We determine the thickness of a film with (010) faces for which the ionisation energy of Al4Sb2AsP (Cm) equals 5.099 eV within 0.009 eV, and we do so by running PBEsol calculations in SIESTA. Before these calculations, we relax the crystal structures with HSE06. Our runs are limited to the settings 4.1, 6.2, 8.3 and 10.4 Å.

The first run, at 10.4 Å, gives 5.035 eV.
I start at one end of the range, and the result falls short. This leaves settings on one side only. With 6.2 Å, the value becomes 5.098 eV.
The search stops here, with two runs in total, because this value matches 5.099 eV closely enough.